Goal: find the pressure at which the density of Cu (fcc) equals 9.049 g/cm³ to within 0.010 g/cm³. Method: PET-OMat-S calculations in UPET 0.3.1. For this question, the set of allowed settings is fixed: 0, 1.5, 3 and 4.5 GPa.

Run 1 is at 3 GPa and gives 9.133 g/cm³. The next run uses 0 GPa and gives 8.956 g/cm³. This choice follows from two facts: the value so far is too high, and pressure raises the density.

The linear estimate from the last two runs is about 1.6 GPa. At 1.5 GPa, the nearest available setting, the result is 9.047 g/cm³. This result is within the tolerance, and the search ends after three runs.